The question is at which share of Br replaced by Cl the lattice parameter a of CsLiBr2 (P4/nmm) reaches 5.160 Å, within 0.010 Å. We answer it with PET-OMat-S calculations in UPET. No settings other than 0, 25, 50, 75 and 100 % can be used for a run.

We start at 75 % and obtain 5.054 Å. That is too low. With one run we cannot tell which way to go, so a second run is made at 50 %. It gives 5.158 Å. The target is reached within the tolerance after two runs, and the search is complete.